Al2Ga3InN6 (Pm): finding the strain along [010] under uniaxial stress that gives a chosen band gap

I looked for the strain along [010] under uniaxial stress at which Al2Ga3InN6 (Pm) has a band gap of 1.919 eV, allowing 0.005 eV either way, and used r2SCAN in VASP for every run. The available settings are -1, 0, +1 and +2 %. No runs are possible between or beyond these values.

My first run was at +2 %. It gave 1.945 eV.

Starting from the extreme setting gave a result above the target, so there was only one direction left to go. I moved to +1 %, and the result was 1.920 eV. Since this lies within the tolerance, no further runs were needed. The search took two runs in total.